This section determines the share of Hf replaced by Zr at which the density of BaSrHf2O6 (Cmcm) reaches 7.970 g/cm³, within 0.100 g/cm³. The question is answered by calculations with MACE-MPA-0+D3(BJ) in MACE. For this purpose, computations are limited to the values 0, 25, 50, 75 and 100 %.

An initial calculation at 75 % yields 6.246 g/cm³. This value is too low, and a single run does not indicate in which direction to proceed. A second run is therefore made at 25 %, giving 7.360 g/cm³.

Although the previous step moved toward the target, it fell short. The search continues further at 0 %, which yields 7.929 g/cm³. The result is therefore close enough to the target of 7.970 g/cm³, and the search ends after three runs.

The runs described above are listed in the following table in the order in which they were carried out.

\begin{tabular}{lr}
\hline
share replaced (\%) & density (g/cm³) \\
\hline
75 & 6.246 \\
25 & 7.360 \\
0 & 7.929 \\
\hline
\end{tabular}